# Search over strain along [001] under uniaxial stress for a target density of states near the Fermi level of Zr2VRu3Si3 (Amm2)

Task: find the strain along [001] under uniaxial stress at which Zr2VRu3Si3 (Amm2) has a density of states near the Fermi level of 0.724 states/eV per atom ± 0.005 states/eV per atom, using PBEsol in VASP 6.6.1. Runs can be done only at 0, +1.5, +3 and +4.5 %.

We start at 0 % and obtain 0.630 states/eV per atom. An extreme setting was tried first. Its result falls short of the target, which leaves settings on one side only. Next: +1.5 %, with 0.646 states/eV per atom. Right direction, too small a step. The next run is further on, at +4.5 %, and gives 0.723 states/eV per atom. That meets the target 0.724 states/eV per atom within the tolerance. Search complete after three runs.